Which of 10 crystals of three elements has an effective hole mass of 1.81 mₑ, within 0.07 mₑ? The effective hole mass is calculated for one candidate at a time with PBE+D3(BJ) in CP2K. Structural relaxation preceded the calculations and was done with PBE. For each candidate, the band gap from earlier calculations is as follows.

| candidate | structure | band gap (eV) |
|---|---|---|
| AlGa5N6 | Cm | 2.053 |
| RbBiO2 | R-3m | 0.770 |
| Si3Ge3N8 | R-3m | 2.540 |
| CsK3Cl4 | R-3m | 4.871 |
| K6HgTe4 | P6_3mc | 1.308 |
| AlCuS2 | I-42d | 1.504 |
| Cu7AgO4 | R-3m | 0.332 |
| Al4GaAs5 | R3m | 1.133 |
| LuGa3O6 | Cm | 2.067 |
| Al4SbAs3 | P-43m | 0.740 |

Among crystals of three elements, a larger band gap has mostly gone with a larger effective hole mass in earlier results. The choice of candidates follows this rule.

1. AlGa5N6 is taken first and gives 0.44 mₑ.
2. Too low, so the search turns to a larger band gap, choosing CsK3Cl4 (4.871 eV), which gives 1.84 mₑ.

This crystal is therefore the one sought, and the search ends.